We sought to identify which of 13 crystals that contain silicon has an effective hole mass of 1.44 mₑ, to within 0.09 mₑ, by calculating the effective hole mass of one candidate at a time with WC in SIESTA. The geometries were taken from earlier relaxations performed with r2SCAN. For reference, the previously calculated band gap of each candidate is given in the table.

```
candidate         structure  band gap (eV)
KScSiO4                P6_3          4.453
NbRhSi         half-Heusler          0.418
HfSiSn2O8              Cmmm          2.030
Sr2Si                  Pnma          0.325
Sr3Si6N2O12             P-3          4.667
Si4GeSnN8                Pm          2.903
BaSr2Si6N2O12           P-3          4.801
Si5GeN8                  Cc          4.264
ScAlSi2O7                C2          4.529
SiGeSn2O8              Cmmm          1.309
SiPbO3                 Amm2          1.308
HfSi2SnO8                Cm          2.868
KGaSiO4                P6_3          4.032
```

The selection relied on a trend seen in earlier results for crystals that contain silicon, in which a larger band gap usually accompanies a larger effective hole mass. We began with KGaSiO4, for which the effective hole mass was calculated to be 2.48 mₑ. The result lies above the target. The next candidate, HfSiSn2O8, has a smaller band gap (2.030 eV) and gave 1.85 mₑ. Linear estimation from the two most recent results points to a band gap of about 0.727 eV. Among the remaining crystals, NbRhSi, with 0.418 eV, is closest and gave 0.39 mₑ. A straight line through the last two results places the target at a band gap of about 1.577 eV. Of the remaining candidates, SiGeSn2O8 (1.309 eV) comes closest, and it gave 1.38 mₑ. As the value lies within the tolerance, this is the crystal sought, found after four runs.